Calculations with r2SCAN in VASP 6.6.1 determine the pressure at which AlN (wurtzite) has a lattice parameter a of 3.0987 Å, to within 0.0010 Å. The available settings are limited to 0, 1.5, 3, 4.5 and 6 GPa.

First run, at 0 GPa: 3.1048 Å. Current result: too high. Because pressure usually shortens the lattice parameters, the search moves to 3 GPa. Result: 3.0915 Å. By a linear estimate the target lies at about 1.4 GPa. The next run is at the nearest available setting, 1.5 GPa: 3.0980 Å. The target was 3.0987 Å. This result is within tolerance, and the search stops here.